Search for the biaxial strain in the (100) plane that brings the minimum direct gap of ZrTiPb2O6 (Pmm2) to 2.38 eV, within 0.01 eV, using LDA calculations in CP2K. Geometries: taken from a prior relaxation with PBE. The available settings are -2.25, -1.5, -0.75 and 0 %. No runs are possible between or beyond them.

The first calculation, at 0 %, comes out at 2.42 eV. An end setting was used first and its value is too high. Only one side is left to search, and -1.5 % comes next, with 2.33 eV. The last two runs, joined by a straight line, meet the target at roughly -0.67 %. Using -0.75 %, the nearest available, gives 2.38 eV. Inside the tolerance, so search finished. Total: three runs.

The table below gives every run, in the order carried out.

| strain (%) | minimum direct gap (eV) |
|---|---|
| 0 | 2.42 |
| -1.5 | 2.33 |
| -0.75 | 2.38 |